Which of 14 crystals that contain zirconium has a density of 4.193 g/cm³, within 0.300 g/cm³? We calculate density for one candidate at a time, at the MACE-MPA-0 level with MACE 0.3.16. The mean atomic mass of each candidate is already known and listed below.

| candidate | mean atomic mass (u) |
|---|---|
| ZrNbVN3 (I4mm) | 46.18 |
| ZrHf2C2N (Imm2) | 81.04 |
| ZrHf2CN2 (I4/mmm) | 81.37 |
| MgZrO3 (R3c) | 32.71 |
| Sc2ZrRu3P3 (Amm2) | 64.14 |
| SrCaZr2O6 (P4/mmm) | 40.61 |
| Zr2FeCuO6 (R3) | 39.78 |
| Mg4ZrSnO8 (F-43m) | 31.08 |
| ZrTi5N6 (C2/m) | 34.55 |
| ZrWTe8 (P422) | 129.59 |
| ZrHf2TiN4 (P2/m) | 69.01 |
| ZrSn3Se2S6 (Cm) | 66.47 |
| ZrHf4N5 (R-3m) | 87.52 |
| Zr3Si (P4_2/n) | 75.44 |

Earlier results for crystals that contain zirconium indicate that those with a higher mean atomic mass mostly have a higher density, which is used to guide the search. For MgZrO3, the first candidate, the calculated density is 4.546 g/cm³. A lower mean atomic mass is needed, and Mg4ZrSnO8 (31.08 u) is calculated next, returning 4.387 g/cm³. Since this agrees with the target of 4.193 g/cm³, the search ends with this crystal.